For Si3GeO8 (Cmmm), find the biaxial strain in the (001) plane at which the volume per atom comes to 8.696 Å³ within 0.010 Å³. Each run is a calculation with rigid-ion Morse in LAMMPS 22 Jul 2025. Runs can be done only at -0.8, 0, +0.8 and +1.6 %.

Starting at +1.6 %, the result is 8.791 Å³.

Here the value is too high. It is known that stretching a crystal usually gives it more volume, so +0.8 % is chosen next. The run gives 8.701 Å³. This is within the tolerance, so the search ends here.